The question addressed here is which pressure gives NbMoSeS3 (P3m1) a mean nearest-neighbour distance of 2.4465 Å, with a tolerance of 0.0004 Å. The answer is obtained from PBE+D3(BJ) calculations in the unnamed plane-wave code. Calculations are available only at the following settings: 0, 0.5, 1, 1.5 and 2 GPa.

The search begins at 0 GPa, where the result is 2.4548 Å.

With the value too high, the relation that pressure usually brings the atoms closer together determines the side on which to continue. The run at 0.5 GPa returns 2.4527 Å.

From the last two points, a linear estimate puts the target at roughly 1.98 GPa. Using 2 GPa, the nearest available setting, the calculation gives 2.4466 Å.

This is sufficiently close to 2.4465 Å, and the search concludes at this point.